Our aim is an ionisation energy of 4.913 eV for AlN (rock salt), within 0.006 eV, by choosing the thickness of a film with (001) faces. We find the right setting through rVV10 calculations done with Quantum ESPRESSO. Keep in mind that runs are possible at 4, 6.1, 8.1 and 10.1 Å and at no other settings.

The first run, at 6.1 Å, gives 4.987 eV. The value is above the target. With only one run we cannot yet tell the direction, so we try 10.1 Å next, which gives 4.913 eV. This is within the tolerance, so the search ends here.